## Searching crystals that contain selenium for a target density

Which of 10 crystals that contain selenium has a density of 5.20 g/cm³, within 0.10 g/cm³? This is found by calculations with r2SCAN+rVV10 in the unnamed code, one candidate at a time. For each candidate, the mean atomic mass is known in advance. The values are as follows.

| candidate | structure | mean atomic mass (u) |
|---|---|---|
| GaInSe2 | Cm | 86 |
| HfSe3 | P2_1/m | 104 |
| CdPd5Se | P4/mmm | 103 |
| Sn2Te5SeC | P3m1 | 107 |
| BiSb5Te6Se3 | Cm | 121 |
| HfSeS | C2/m | 97 |
| Hg2Pb2SeS3 | R3m | 124 |
| TaSe2 | Pa-3 | 113 |
| WMo3Te6Se2 | P3m1 | 116 |
| Ti2NbSe2S4 | P3m1 | 53 |

Earlier results are available for crystals that contain selenium. They show that those with a higher mean atomic mass mostly have a higher density, and the candidates are chosen accordingly.

First, HfSe3 is calculated. The result is 7.30 g/cm³.

Too high a value is found. Next comes HfSeS, whose mean atomic mass is lower, at 97 u. The result is 6.71 g/cm³.

A straight line through the last two results puts the target at a mean atomic mass of about 79 u. Of the crystals left, GaInSe2 comes nearest, with 86 u. It gives 5.62 g/cm³.

The result is too high. A lower mean atomic mass is therefore sought. Ti2NbSe2S4 is chosen (53 u), and it gives 4.33 g/cm³.

The search ends without a match. From the results so far and the search rule, the wanted crystal should have a mean atomic mass between 53 u and 86 u. No untried candidate falls in this range. The closest result was obtained for GaInSe2, at 5.62 g/cm³.